The aim is to find the biaxial strain in the (100) plane at which the in-plane stress of PtSnS4 (P2/m) reaches −0.9 GPa, within 0.2 GPa, using PET-OMat-S+D3(BJ) calculations in UPET. Runs are possible only at the following settings: -1, -0.5, +0.5 and +1 %.

The search begins at +1 %, which gives 1.8 GPa.

The value so far is too high. Because more stretching needs more tensile stress, the next run uses +0.5 %, which gives 0.9 GPa.

Following a linear estimate from the last two results, the target lies near −0.50 %, so the next run is at −0.5 %. It gives −0.9 GPa.

This lies within the tolerance, so the search ends here.

All of the runs mentioned above appear in the following table, in the order they were carried out.

| strain (%) | in-plane stress (GPa) |
|---|---|
| 1 | 1.8 |
| 0.5 | 0.9 |
| −0.5 | −0.9 |